Search for the strain along [100] under uniaxial stress that gives TaNbS2F4 (P4/mmm) a target mean nearest-neighbour distance

The question is at which strain along [100] under uniaxial stress the mean nearest-neighbour distance of TaNbS2F4 (P4/mmm) reaches 2.0800 Å, within 0.0010 Å. Calculations with PBEsol in VASP 6.6.1 answer it. Runs are possible only at the following settings: -3, -2, -1 and 0 %.

The search starts at 0 %. The result is 2.0989 Å.

Status: the value is too high. Known relation: stretching a crystal usually moves its atoms apart. Next setting: −2 %. Result: 2.0799 Å. This lies within the tolerance. The search ends after two runs.